Screening of films with (10-11) faces for a given ionisation energy

Among 9 films with (10-11) faces, we seek one with an ionisation energy of 7.495 eV within 0.200 eV. The calculations use PBE as implemented in Quantum ESPRESSO, one candidate at a time. Previous calculations provide the band gap for all candidates. The table below collects them.

| candidate | crystal structure | film | band gap (eV) |
|---|---|---|---|
| AlGaO3(10-11) | R-3 | 12.2 Å | 2.5 |
| Li6TeO6(10-11) | R-3 | 5.0 Å | 2.7 |
| CaZn2As2(10-11) | P-3m1 | 9.7 Å | 0.8 |
| NaNbO3(10-11) | – | 9 Å, O at the surface | 3.8 |
| MgSiO3(10-11) | R-3 | 7.9 Å | 3.1 |
| Rb2O(10-11) | R-3m | 14.6 Å | 0.3 |
| Al2O3(10-11) | R-3c | 6.0 Å | 4.8 |
| Li2SnN2(10-11) | P-3m1 | 5.1 Å | 1.1 |
| Na2Nb2SeO5(10-11) | – | 9 Å, Se at the surface | 2.5 |

The choice of candidates follows a trend in earlier results for films with (10-11) faces. There, a larger band gap mostly comes with a higher ionisation energy. We compute Li2SnN2(10-11) first and obtain 3.826 eV. This falls short of the target. The next candidate has a larger band gap. We choose NaNbO3(10-11), with 3.8 eV, which yields 6.413 eV. Since the value is below the target, we try Al2O3(10-11), with a larger band gap of 4.8 eV. This gives 8.013 eV. A total of three runs did not yield the wanted crystal. The search rule, together with these results, points to a band gap between 3.8 eV and 4.8 eV. None of the untried candidates has a band gap within these bounds. The result closest to the target was that of Al2O3(10-11), at 8.013 eV.